At what share of Pb replaced by Cd does the volume per atom of PbSe (rock salt) come to 28.575 Å³ (within 0.300 Å³)? To find out, we ran PBE calculations in GPAW. The available settings are 0, 25, 50, 75 and 100 %, and no others can be run.

The first result, at 0 %, is 29.917 Å³. The first run already used the setting at one end of the range, and the result came out too high. That leaves only the settings on one side, so the next run uses 50 %, which gives 26.794 Å³. A straight line through the last two runs reaches the target at about 21 %. The nearest available setting is 25 %, which gives 28.430 Å³. This falls inside the tolerance, so the search is finished.